Search over biaxial strain in the (001) plane for a target minimum direct gap in AlAs (zinc blende)

At what biaxial strain in the (001) plane does the minimum direct gap of AlAs (zinc blende) come to 3.08 eV, within 0.02 eV? To answer this, we carried out PBEsol0 calculations with PySCF. The geometries entering these calculations come from a prior relaxation with PBE. Only the settings -1.5, -0.75, 0, +0.75 and +1.5 % are accessible in these calculations.

A first run at 0 % gives 3.19 eV. The value is above the target. Since one run alone cannot tell us which way to go, we tried +1.5 % next and obtained 2.95 eV. The linear estimate based on the last two runs is about +0.69 %. At +0.75 %, the nearest setting available, the result is 3.07 eV. The result falls within the tolerance, which completes the search after three runs.